Goal: among 8 crystals that contain indium, one with a band gap of 0.370 eV, within 0.030 eV. Candidates run one by one with LDA in GPAW 26.7.0. Geometries come from an earlier relaxation with r2SCAN. Each candidate with its known mean atomic mass:

| candidate | structure | mean atomic mass (u) |
|---|---|---|
| InSn3 | Fm-3m | 117.7 |
| GaInTeSe | Ima2 | 97.8 |
| InAu2BSe4 | I-4 | 104.4 |
| Ga4In2AsP5 | Cm | 61.5 |
| In2O3 | R3m | 55.5 |
| AlIn3As2P2 | Amm2 | 72.9 |
| In2CdS4 | Ama2 | 67.2 |
| Al7InN8 | P-3m1 | 26.0 |

Earlier results for crystals that contain indium show that those with a higher mean atomic mass mostly have a smaller band gap. This guides the choice.

First candidate: In2O3, band gap 0.503 eV.

To bring the result down, Ga4In2AsP5 was tried, having a higher mean atomic mass of 61.5 u. It gives 0.714 eV.

With Ga4In2AsP5 the result moved away from the target. So mean atomic mass is not all that counts, and the search continues. To bring the result down, In2CdS4 was tried, having a higher mean atomic mass of 67.2 u. It gives 0.849 eV.

Against the rule of thumb, In2CdS4 lies further from the target. Mean atomic mass is not the whole story. Continuing. To bring the result down, GaInTeSe was tried, having a higher mean atomic mass of 97.8 u. It gives 0.374 eV.

This is the crystal sought, found after four runs.